**The electron affinity of K3Sb (P6_3/mmc) as a function of the thickness of a film with (0001) faces**

Using PBEsol in VASP, we seek the thickness of a film with (0001) faces for which the electron affinity of K3Sb (P6_3/mmc) comes to 1.84 eV, allowing a tolerance of 0.01 eV. Runs were possible at 5.3, 10.7, 16 and 21.4 Å and at no other settings, which limits the question to these points.

The search opens with a run at 5.3 Å, which gives 1.76 eV.

With the first run at a limit of the range and its value too low, the search could move in one direction only. It turned next to 10.7 Å, and the result was 1.84 eV. The value is therefore acceptable, and the search concludes after two runs in total.